**Finding the biaxial strain in the (001) plane that gives LaMg (CsCl type) the wanted Fermi velocity**

At which biaxial strain in the (001) plane does the Fermi velocity of LaMg (CsCl type) come to 3.68 ×10⁵ m/s, within 0.01 ×10⁵ m/s? We answer this with PBE+D3(BJ) calculations in CP2K. The settings we can compute are limited to -3, -2, -1 and 0 %.

The starting point is −1 %, with a result of 3.72 ×10⁵ m/s. The result is too high, and with just one run the direction is unclear. We therefore try −3 %, which gives 3.84 ×10⁵ m/s. Drawing a straight line through the last two results puts the target at about −0.3 %. We run at 0 %, the closest setting available, and get 3.67 ×10⁵ m/s. With that, the result is within the tolerance and the search is done.